We searched 11 crystals that contain silicon for a crystal whose minimum direct gap equals 6.094 eV to within 0.200 eV, calculating one candidate at a time with r2SCAN in VASP. The geometries used here were taken from earlier relaxations with PBE. The mean atomic mass was already known for every candidate and is listed below.

<table>
<tr><th>candidate</th><th>mean atomic mass (u)</th></tr>
<tr><td>ZrSi2O6 (C222)</td><td>27.0</td></tr>
<tr><td>SiGeO4 (Pmn2_1)</td><td>27.5</td></tr>
<tr><td>Hf2Si3C5 (R3m)</td><td>50.1</td></tr>
<tr><td>SiC4 (R3m)</td><td>15.2</td></tr>
<tr><td>In2Cd3SiO8 (Cm)</td><td>51.6</td></tr>
<tr><td>SiO2 (P4_12_12)</td><td>20.0</td></tr>
<tr><td>SnSiO4 (C222_1)</td><td>35.1</td></tr>
<tr><td>Si2GeN4 (Cc)</td><td>26.4</td></tr>
<tr><td>MgSiO3 (R3c)</td><td>20.1</td></tr>
<tr><td>SiGeSn2O8 (Imm2)</td><td>38.8</td></tr>
<tr><td>Si3SnO8 (C2)</td><td>27.6</td></tr>
</table>

For crystals that contain silicon, previous results indicated that a higher mean atomic mass was mostly accompanied by a smaller minimum direct gap. This trend was used to choose the next candidate.

The initial candidate, In2Cd3SiO8, gave a minimum direct gap of 1.159 eV.

The value was below the target. A crystal with a lower mean atomic mass, SiO2 at 20.0 u, was calculated next and yielded 6.139 eV.

The calculation for SiO2 gave 6.139 eV, which met the target of 6.094 eV.